Calculations with PBE, carried out in VASP 6.6.1 for one candidate after another, are used to find which of 10 crystals of two elements has a minimum optical phonon frequency of 128.4 cm⁻¹ within 6.0 cm⁻¹. As a starting point, the bulk modulus of each candidate is taken from earlier calculations and shown in the table.

```
candidate     structure  bulk modulus (GPa)
Al2Au      antifluorite                 105
Rb2S       antifluorite                  16
CeO2           I4_1/amd                 120
Al3Rh        Cu3Au type                 138
Cu3Pt        Cu3Au type                 169
TaMo               Cmmm                 226
AlN            wurtzite                 194
Si3Sn               R3m                  68
Li3As          P6_3/mmc                  35
TaNb2            I4/mmm                 180
```

Among crystals of two elements, a higher bulk modulus has mostly gone together with a higher minimum optical phonon frequency in earlier results, and the search makes use of this.

For Rb2S, the first candidate, the calculation gives 79.2 cm⁻¹.

Since the value falls short of the target, the search moves to Si3Sn, whose bulk modulus of 68 GPa is higher. Its result is 76.7 cm⁻¹.

Here the rule of thumb fails, as the value for Si3Sn has moved away from the target. Other factors besides the bulk modulus must play a part, and further candidates are needed. Since the value falls short of the target, the search moves to Al3Rh, whose bulk modulus of 138 GPa is higher. Its result is 130.3 cm⁻¹.

That matches the target of 128.4 cm⁻¹ within the tolerance, so this is the crystal that was looked for.